Among 12 crystals of two elements, I looked for one with a band gap of 3.24 eV, give or take 0.10 eV. Each candidate was calculated separately with WC in FLEUR MaX-R8.1. The atomic positions and cells were relaxed with HSE06 first, and the calculations here were run on those structures.

The mean atomic mass is already known for every candidate:

| candidate | structure | mean atomic mass (u) |
|---|---|---|
| CdBr2 | fluorite | 90.7 |
| SiC | P6_3mc | 20.0 |
| KO | P4_2/mnm | 27.5 |
| ZnO | wurtzite | 40.7 |
| LiO | P4_2/mnm | 11.5 |
| SnS | Pnma | 75.4 |
| NaO | P4_2/mnm | 19.5 |
| Al2O3 | R-3c | 20.4 |
| PbTe | rock salt | 167.4 |
| ZrO2 | fluorite | 41.1 |
| MgSe | zinc blende | 51.6 |
| Ta2O5 | Cmmm | 63.1 |

Looking at earlier results for crystals of two elements, those with a higher mean atomic mass tend to have a smaller band gap. I used that to pick candidates.

The first calculation is for NaO. It gives 2.30 eV. Too low means going to a lower mean atomic mass. For LiO (mean atomic mass 11.5 u) the result is 3.29 eV. It's within the tolerance, so this is the one. Total: two runs.